## Which of the crystals of space group I4/mmm that contain germanium has the wanted density of states near the Fermi level

Calculations in GPAW with WC give the density of states near the Fermi level of one candidate at a time. The search covers 11 crystals of space group I4/mmm that contain germanium. The target is 0.65 states/eV per atom, within 0.02 states/eV per atom. From earlier calculations, we already have the volume per atom for each candidate:

| candidate | volume per atom (Å³) |
|---|---|
| YNi2Ge2 | 15.704 |
| CaCu2Ge2 | 17.088 |
| LaCo2Ge2 | 16.700 |
| LaPd2Ge2 | 19.109 |
| LaCu2Ge2 | 17.730 |
| LaRu2Ge2 | 18.460 |
| LaRh2Ge2 | 18.388 |
| LaAu2Ge2 | 20.607 |
| SrCu2Ge2 | 18.156 |
| LaNi2Ge2 | 17.011 |
| SrNi2Ge2 | 17.447 |

Among crystals of space group I4/mmm that contain germanium, a larger volume per atom mostly goes with a lower density of states near the Fermi level. Earlier results show this. We use it to pick the next candidate.

The search begins with LaRu2Ge2. It gives 0.47 states/eV per atom. This falls short. A smaller volume per atom should help, so CaCu2Ge2 is tried. Its volume per atom is 17.088 Å³, its result 0.31 states/eV per atom. This goes against the rule of thumb. CaCu2Ge2 moved the result away from the target. Other factors matter besides volume per atom. The search continues. To bring the value up I take YNi2Ge2, whose volume per atom of 15.704 Å³ is smaller. It yields 0.65 states/eV per atom. It meets the tolerance. This crystal is the answer, found after three runs.